Finding the pressure at which KCdF3 (cubic perovskite) reaches a target lattice parameter a

Using VASP with r2SCAN, we search for the pressure that gives KCdF3 (cubic perovskite) a lattice parameter a of 4.334 Å, accepting any result within 0.009 Å of this value. The setup permits computations at 0, 3, 6 and 12 GPa, and no further settings are included in the series.

We begin at 0 GPa, where the calculation yields 4.399 Å.

As the current result is too high and pressure usually shortens the lattice parameters, the search continues on the side this indicates, with 6 GPa. That run gives 4.290 Å.

Drawing a straight line through the two most recent results, we estimate that the target is reached near 3.6 GPa. We therefore run at 3 GPa, the closest available setting, and obtain 4.339 Å.

That is close enough to the target, so the search stops at this point, having taken three runs.